Calculations with r2SCAN in VASP 6.6.1 were used to find the pressure at which In5Ni2Ag2Bi (P3m1) attains a change in volume per atom of −1.5 %, within 0.1 %. Results can be obtained at 0.5, 1, 1.5 and 2 GPa, and at no other settings.

A first run was made at 2 GPa and gave −2.8 %. Since the first run, at the outermost setting, gave too low a value, only one direction was left open. Accordingly, 1.5 GPa was examined next, and −2.1 % was obtained.

A linear estimate from the last two runs places the target near 1.07 GPa. The run was made at 1 GPa, the closest setting available, and gave −1.4 %. This lies within the tolerance, and the search was ended after three runs.